The pressure is sought at which SiPbP2 (R3m) has a volume per atom of 24.569 Å³ (tolerance 0.100 Å³). Runs are done with rev-vdW-DF2 in VASP. Only 0, 1, 2 and 3 GPa are available as settings for the runs.

The initial calculation is made at 0 GPa and returns 26.276 Å³.

The result so far is too high, and pressure lowers the volume per atom. On that basis the search continues with 2 GPa, which returns 24.563 Å³.

That meets the target of 24.569 Å³ within the set tolerance, so no further runs are needed.